**Dependence of the maximum zone-centre phonon frequency without LO shift of Al3In2As4P (Imm2) on biaxial strain in the (001) plane**

The biaxial strain in the (001) plane required for Al3In2As4P (Imm2) to have a maximum zone-centre phonon frequency without LO shift of 378.34 cm⁻¹, within a tolerance of 1.00 cm⁻¹, is found through a series of PBEsol calculations in VASP. Calculations are available only at the settings 0, +1, +2 and +3 %.

Starting at 0 %, the calculation returns 391.97 cm⁻¹.
The value from the first run, made at the end of the available range, is too high. The search accordingly moves to the settings that remain on one side, beginning with +1 %, which gives 385.35 cm⁻¹.
A linear estimate from the last two results places the target near +2.1 %. The closest setting available, +2 %, yields 378.74 cm⁻¹.
After three runs, the search ends at +2 %, where the value of 378.74 cm⁻¹ meets the target.